We search 9 crystals that contain tantalum for one with a Young's modulus of 168.71 GPa, within 10.00 GPa, computing candidates one by one with PET-OMAD-S in UPET 0.3.1. The table below lists the volume per atom for each candidate, as known from earlier calculations.

| candidate | structure | volume per atom (Å³) |
|---|---|---|
| ZrTiTa2W2 | Pmma | 17.562 |
| TaCu | P4/mmm | 14.498 |
| Ta3SiGe2 | P-3m1 | 17.261 |
| TaReMoP3 | P-6 | 14.385 |
| Ta6CN2 | P312 | 13.246 |
| HfTa2Nb2C5 | Cm | 11.196 |
| TaO | Pm-3m | 12.234 |
| TaWBC | P-6m2 | 12.993 |
| ZrTi2TaSi4 | Cmmm | 15.392 |

For crystals that contain tantalum, earlier results mostly pair a larger volume per atom with a lower Young's modulus. Candidates are picked with this in mind.

A first run on HfTa2Nb2C5 yields 384.68 GPa. With the result too high, we turn to ZrTi2TaSi4, which has a larger volume per atom (15.392 Å³). Result: 117.52 GPa. A linear estimate based on the last two results gives a volume per atom of about 14.588 Å³. Of the remaining crystals, TaCu is closest at 14.498 Å³, and its result is 171.16 GPa. This crystal is the one sought, so the search ends after three runs.